We seek, among 8 crystals of space group Pm-3m that contain oxygen, a crystal with a lattice parameter a of 4.7345 Å. A deviation of 0.0400 Å is accepted. Each candidate is calculated separately with LDA, using SIESTA.

The table gives the mean atomic mass of each candidate. These values are known in advance.

```
candidate  mean atomic mass (u)
Ba3MgO4                   62.54
Li3BrO                    23.34
Sr3PbO                    97.21
Mg3ZnO4                   25.29
ZnCd3O4                   58.33
Ba3PbO                   127.04
Cd3HgO4                   75.23
Zn3CdO4                   46.57
```

Earlier results for crystals of space group Pm-3m that contain oxygen show a pattern. Those with a higher mean atomic mass mostly have a larger lattice parameter a. This guides the choice of candidates. A first calculation, for Ba3MgO4, gives a lattice parameter a of 5.2855 Å. The result lies above the target. We therefore turn to a crystal with a lower mean atomic mass: Li3BrO, at 23.34 u. Its value is 3.8996 Å. The last two results define a straight line. It reaches the target at a mean atomic mass of about 46.96 u. Among those left, Zn3CdO4 is closest, at 46.57 u, and gives 4.3511 Å. A straight line through the two latest results suggests a mean atomic mass of about 66.30 u. Since ZnCd3O4 lies nearest, at 58.33 u, it is calculated next. The value is 4.5660 Å. This search closes without a result after four runs. Its guiding rule and the values found so far point to a mean atomic mass above 58.33 u and below 62.54 u. No candidate left untried lies in that window. The best approach was 4.5660 Å, for ZnCd3O4.